Which of 11 crystals that contain hydrogen has a linear thermal expansion coefficient at 300 K of 15.1 ×10⁻⁶/K, to within 0.4 ×10⁻⁶/K? We calculate the linear thermal expansion coefficient at 300 K one candidate at a time with PBEsol in Quantum ESPRESSO 7.5. The table below lists the bulk modulus of each candidate, taken from earlier calculations.

```
candidate      structure  bulk modulus (GPa)
Ca2RuH6            Fm-3m                61.5
HfTi3H8           I4/mmm               150.5
VH2             fluorite               190.5
Ba2SrAl3Ge3H3         R3                51.4
K4HCl3             Pm-3m                18.5
Ti3NbH8            Pm-3m               160.4
TiNbH4            P4/mmm               170.3
Ba2RuH6            Fm-3m                45.2
SrAlSiH             P3m1                54.7
SrH2                Pnma                40.6
Sr2FeH6            Fm-3m                54.9
```

Earlier results for crystals that contain hydrogen show that those with a higher bulk modulus mostly have a smaller linear thermal expansion coefficient at 300 K. This guides the choice of candidates.

First we calculate Sr2FeH6 and obtain 14.6 ×10⁻⁶/K. This is too low, so we go to a crystal with a lower bulk modulus: Ba2SrAl3Ge3H3, whose bulk modulus is 51.4 GPa. It gives 13.0 ×10⁻⁶/K. The result for Ba2SrAl3Ge3H3 moved away from the target, against the rule of thumb. So the bulk modulus is not all that counts. We continue the search. We need a higher value, so we choose Ba2RuH6 with its lower bulk modulus of 45.2 GPa. It gives 15.3 ×10⁻⁶/K. This crystal is the one we were looking for.